The band gap of crystals that contain magnesium and the search for a wanted value

The question here is which of 9 crystals that contain magnesium has a band gap of 2.196 eV, within 0.200 eV. The band gap is calculated with PW91 in GPAW 26.7.0, for one candidate at a time. It should be said that the structures were not relaxed in these calculations but had been relaxed beforehand with PBE. What is known in advance is the mean atomic mass of each candidate, set out below.

```
candidate     structure  mean atomic mass (u)
MgGeO2           P2_1/m                  32.2
MgZn2CdO4            Pm                  41.4
MgZn2CdTe4         Pmm2                  97.2
BaSr2MgSi2O8      P-3m1                  37.2
Mg3Hg5O8             Pm                  75.2
BaSr2MgSn2O8      P-3m1                  50.2
BaSr2MgGe2O8      P-3m1                  43.6
Mg4TeSeS2            Pm                  46.0
MgRuP2              R3m                  46.8
```

Earlier results for crystals that contain magnesium show that those with a higher mean atomic mass mostly have a smaller band gap. This guides the choice among the candidates. For the first candidate, Mg3Hg5O8, the band gap is found to be 0.000 eV. Being too low, this points towards a lower mean atomic mass. The candidate Mg4TeSeS2, with a mean atomic mass of 46.0 u, gives 1.952 eV. Joining the last two results by a straight line suggests a mean atomic mass of about 42.3 u for the target. Among the crystals not yet calculated, MgZn2CdO4, with 41.4 u, lies nearest, and its result is 0.828 eV. With MgZn2CdO4 the result moves away from the target rather than towards it. The mean atomic mass is thus not all that matters, though it still guides the further search. As the last result is too low, we move to MgGeO2, whose mean atomic mass is lower at 32.2 u, and obtain 2.344 eV. This time the target is met: MgGeO2 gives 2.344 eV, found after four runs.